Calculations with PBE+D3 in CP2K were used to determine the biaxial strain in the (001) plane at which SiGe3Sn2N8 (C2) attains a minimum direct gap of 1.00 eV, within 0.02 eV. For the geometries, we relied on an earlier relaxation with PBE. Only the settings 0, +1.2, +2.4 and +3.6 % are accessible in the present set of runs.

At +3.6 %, the initial calculation yields 0.80 eV. +2.4 % was tried next, because the first run, made at the end of the range of settings, gave a value that was too low and left candidates on one side only. It gave 1.00 eV. This lies within the tolerance, and the search for 1.00 eV ended after two runs.